Matching a required density within a set of crystals that contain sulfur

I ask which of 13 crystals that contain sulfur has a density of 5.05 g/cm³, within 0.20 g/cm³, and calculate the density one candidate at a time with PET-MAD-S 1.6+D3(BJ) in UPET.

For guidance, the table below gives the known mean atomic mass of each candidate.

```
candidate	mean atomic mass (u)
MgAg2GeS4 (Ama2)	55
ZnCdSeS (Cm)	72
WMoS4 (C2/m)	68
ZnGeS3 (R3c)	47
MoSeS (P3m1)	69
CuInS2 (P3m1)	61
Zr3HfSe6S2 (Pm)	83
Zn4TeSeS2 (P3m1)	67
Hg4Te2SeS (Amm2)	146
MgScS2I (I-4m2)	52
Ga4Tl4Se7S (Pm)	105
HfPtSe2S2 (Cm)	99
Rb8SeS3 (Pm-3m)	72
```

Earlier results for crystals that contain sulfur show that those with a higher mean atomic mass mostly have a higher density. I use this trend to guide the choice of the next candidate.

1. I start with MgAg2GeS4, whose density comes out as 4.16 g/cm³.
2. The value lies below the target, so I select ZnCdSeS, with a higher mean atomic mass of 72 u. I find 5.09 g/cm³.

The value agrees with 5.05 g/cm³ within the tolerance, so this crystal is the answer to the search.